This section seeks, among 13 crystals that contain hafnium, a crystal whose formation energy equals −2.345 eV/atom to within 0.100 eV/atom, with each candidate calculated in turn using PBE as implemented in VASP. The table below gives the mean nearest-neighbour distance of the candidates, taken from earlier calculations.

| candidate | mean nearest-neighbour distance (Å) |
|---|---|
| Zr3Hf2S10 (I4/mmm) | 2.70 |
| Hf2CN (R-3m) | 2.29 |
| HfSi5N8 (Pm) | 1.76 |
| Hf2NbAl3C6 (C2) | 2.20 |
| ZrHfNb2S8 (C2/m) | 2.50 |
| Hf3TaSi8 (C222) | 2.61 |
| ZrHfTi2O8 (I-4m2) | 1.86 |
| HfSiO4 (Pc) | 1.78 |
| ZrHfSn2O6 (P4/mmm) | 2.24 |
| HfTiPb2O6 (I4/m) | 2.14 |
| Hf3GeO8 (Cmcm) | 1.99 |
| YHf2V (Pmm2) | 3.03 |
| Hf3SnO8 (Pmm2) | 2.05 |

Previous results for crystals that contain hafnium suggest a common trend: where the mean nearest-neighbour distance is larger, the formation energy is mostly higher as well, and the search draws on this. The search begins with Hf3SnO8, whose formation energy comes out as −3.005 eV/atom. The result lies below the target, so the next candidate should have a larger mean nearest-neighbour distance. This is ZrHfSn2O6, whose mean nearest-neighbour distance is 2.24 Å, and it yields −2.394 eV/atom. This crystal thus meets the target of −2.345 eV/atom, which concludes the search.